Calculations with SevenNet-l3i5 in SevenNet 0.13.0 were run one candidate at a time to find which of 10 crystals of space group Cmmm that contain oxygen gives a bulk modulus of 148 GPa within 3 GPa.

The table below records the mean nearest-neighbour distance of each candidate, as obtained in earlier calculations.

```
candidate  mean nearest-neighbour distance (Å)
HfGeO4                                  1.9556
IrSnO4                                  2.0229
BiSbO4                                  2.0697
Sr4TiRuO8                               2.1257
ZrHf2SnO8                               2.0979
CrGeO4                                  1.9008
GeTeO4                                  1.9769
SiTeO4                                  1.8621
SnTeO4                                  2.1250
BiVO4                                   2.0000
```

For crystals of space group Cmmm that contain oxygen, earlier results indicated that the bulk modulus was mostly lower where the mean nearest-neighbour distance was larger. The search made use of this. Run one was done for BiSbO4 and gave 139 GPa. Too low. The next candidate, BiVO4, had a smaller mean nearest-neighbour distance (2.0000 Å) and gave 149 GPa. This crystal fulfilled the target, 148 GPa, and the search ended after two runs.